At what biaxial strain in the (001) plane would the mean nearest-neighbour distance of SrEuAl8 (Cmmm) reach 2.7467 Å, within 0.0040 Å? Calculations with PET-OMat-S in UPET 0.3.1 were used to find out. Only a fixed set of settings was available for the simulations: -4.5, -3, -1.5 and 0 %.

The first run, at 0 %, gave 2.7787 Å. With the current value too high, the search drew on a basic fact: stretching a crystal usually moves its atoms apart. Following it, the next run was made at -1.5 % and gave 2.7494 Å. With that, the target of 2.7467 Å was met, and the search stopped.